# Screening of sheets that contain sulfur for a prescribed electron affinity

Using CP2K and PBE, the electron affinity is calculated for candidates from a set of 10 sheets that contain sulfur, one at a time, until a value within 0.1 eV of 5.7 eV is found. The geometries are those obtained from an earlier relaxation with PBE+D3(BJ).

Earlier calculations give the following values of band gap for the candidates.

```
candidate	form	band gap (eV)
Re3S4Cl	single layer	1.566
MoS2	3 layers	1.028
Hf2TiSnS8	single layer	0.668
Hf3TiS8	2 layers	0.677
WS2	parallel, S over S	1.703
HfSn2S6	2 layers	0.948
ZrHf2SeS5	single layer	0.972
PtSn2Se4S2	single layer	1.068
WS3	single layer	1.137
NbS2Cl2	2 layers	1.490
```

Earlier results for sheets that contain sulfur show that those with a larger band gap mostly have a smaller electron affinity. This guides the choice of candidates.

Starting with WS2, the calculation yields an electron affinity of 3.6 eV. Below target. Selecting a smaller band gap: Hf3TiS8, band gap 0.677 eV, result 5.7 eV. This crystal is the one sought, and the search ends.